## Search over biaxial strain in the (001) plane for the target volume per atom of Zr4GeSb7 (Pm)

The question is which biaxial strain in the (001) plane gives Zr4GeSb7 (Pm) a volume per atom of 23.8 Å³, within 0.1 Å³. It was answered by calculations with r2SCAN in VASP 6.6.1. Calculations are available only at the following settings: -1.6, -0.8, 0, +0.8 and +1.6 %.

At 0 %, the starting point, the result is 23.5 Å³. The value so far is too low. Since stretching a crystal usually gives it more volume, the next setting to try is +1.6 %, which gives 24.1 Å³. A straight line through the last two runs reaches the target at about +0.80 %. The nearest available setting is +0.8 %, which gives 23.8 Å³. That meets the target within the tolerance, which ends the search after three runs.